## Cd6SeS5 (Cm): finding the biaxial strain in the (001) plane that gives the wanted mean nearest-neighbour distance

The question here is which biaxial strain in the (001) plane gives Cd6SeS5 (Cm) a mean nearest-neighbour distance of 2.588 Å, within 0.001 Å. I calculated it with MACE-MPA-0 in MACE 0.3.16. Runs are possible at 0, +1, +2 and +3 % and at no other settings.

First run: 0 %, result 2.582 Å. The result so far is too low. Since stretching a crystal usually moves its atoms apart, I moved to +1 %, which gives 2.588 Å. This meets the target of 2.588 Å within the tolerance, and I stopped after two runs.